We want to find the pressure at which Si3Ge (C2/m) has a lattice parameter c of 6.68 Å, give or take 0.01 Å. To find it, we run PBEsol calculations in GPAW 26.7.0. The available settings are limited to 0, 1, 2, 3 and 4 GPa.

The first calculation is done at 0 GPa. It comes out at 6.73 Å.

Our current value is too high, and pressure usually shortens the lattice parameters. The search therefore moves to 2 GPa, which gives 6.68 Å.

This is close enough to the target, and no further runs are needed.